Sought among 16 crystals that contain arsenic: an effective electron mass of 0.10 mₑ, within 0.02 mₑ. Candidates are calculated one at a time with PBEsol in SIESTA 5.4.2. Geometries come from a relaxation with r2SCAN.

Each candidate's minimum direct gap is already known from earlier calculations:

| candidate | structure | minimum direct gap (eV) |
|---|---|---|
| Ga5As3P2 | Imm2 | 1.019 |
| Al4Sb3As | R3m | 0.475 |
| Al2Ga4As3P3 | P3m1 | 1.052 |
| Al2Ga6AsP7 | P3m1 | 1.292 |
| K4CdAs2 | R-3m | 0.738 |
| TaNb2AsO10 | Pm | 1.999 |
| Ga8As5P3 | P2 | 1.040 |
| Mg2Sb3AsO12 | Cmm2 | 0.914 |
| Rb3Ag3As2 | R-3m | 1.412 |
| BaMg2AsP | P4mm | 1.282 |
| GaAlAs2 | P3m1 | 1.000 |
| Zn2Si2SbAsP2 | P1 | 0.816 |
| B3AsP2 | I-4m2 | 1.030 |
| B5Sb3As2 | Imm2 | 0.827 |
| TaAsO4 | P-4m2 | 1.486 |
| AlInAs2 | P-4m2 | 0.789 |

Among crystals that contain arsenic, those with a larger minimum direct gap have mostly had a larger effective electron mass in earlier results, which guides the search.

For B3AsP2, the first candidate, effective electron mass is 0.33 mₑ.

Above the target, so a smaller minimum direct gap is tried next. K4CdAs2, at 0.738 eV, gives 0.23 mₑ.

The result is too high, which points to a smaller minimum direct gap. The next candidate is therefore Al4Sb3As, with a minimum direct gap of 0.475 eV, and it gives 0.11 mₑ.

Match found after three runs: this crystal meets 0.10 mₑ within tolerance.